The search looks among 15 crystals of space group Pnma that contain selenium for one with a volume per atom of 27.402 Å³, within 0.700 Å³. Each candidate is calculated in turn with MACE-MPA-0 in MACE. The mean atomic mass of each candidate is already known. It is listed below.

| candidate | mean atomic mass (u) |
|---|---|
| SnSeO5 | 40 |
| BaSeO4 | 47 |
| In2Se3 | 93 |
| CuSbSe2 | 86 |
| CuPSe | 58 |
| Sb2Se3 | 96 |
| InSe | 97 |
| Bi2Se3 | 131 |
| KNaSe | 47 |
| LaLuSe3 | 110 |
| Ba2CdSe3 | 104 |
| ZnSeO4 | 35 |
| SrSnSe3 | 89 |
| CdSeO3 | 48 |
| CaSeO3 | 33 |

For crystals of space group Pnma that contain selenium, earlier results link a higher mean atomic mass with a larger volume per atom in most cases. The choice of the next candidate followed this rule.

First, CdSeO3 is tried. It gives a volume per atom of 14.229 Å³.

The value is too low. The search moves to a higher mean atomic mass. Ba2CdSe3, with 104 u, gives 32.407 Å³.

A linear estimate from the last two results gives a mean atomic mass of about 89 u. The closest remaining crystal is SrSnSe3, at 89 u. Its result is 27.976 Å³.

The crystal meets the condition. The search took three runs.